### Density of TiCoMo (Ima2) as a function of biaxial strain in the (100) plane

Calculations with PBEsol in the unnamed code are used to find a suitable biaxial strain in the (100) plane for TiCoMo (Ima2). The target is a density of 8.30 g/cm³. The tolerance is 0.02 g/cm³. Calculations are restricted to the settings -1.2, 0, +1.2 and +2.4 %.

At 0 %, the first run gives 8.18 g/cm³. The current value is too low. It is known that stretching a crystal usually lowers its density. The search therefore moves to −1.2 %, which gives 8.30 g/cm³. The target of 8.30 g/cm³ is reached within the tolerance. The search stops after two runs.